We want to know at which thickness of a film with (110) faces the electron affinity of CdTe (zinc blende) reaches 3.30 eV, within 0.03 eV. We answer this with PBEsol calculations in GPAW. The crystal structures used here had been relaxed beforehand with LDA. Runs are available at 4.5, 6.8, 9.1 and 11.4 Å and at no other settings.

A first calculation at 6.8 Å returns 3.68 eV. Since the result is above the target and one run gives no direction, we add a run at 11.4 Å, which yields 3.86 eV. Because the last step moved the result away from the target, we go the other way, to 4.5 Å. The result is 3.32 eV. That is within the tolerance, and the search stops here, after three runs in total.

For reference, the runs are listed below in the order in which they were made.

| thickness (Å) | electron affinity (eV) |
|---|---|
| 6.8 | 3.68 |
| 11.4 | 3.86 |
| 4.5 | 3.32 |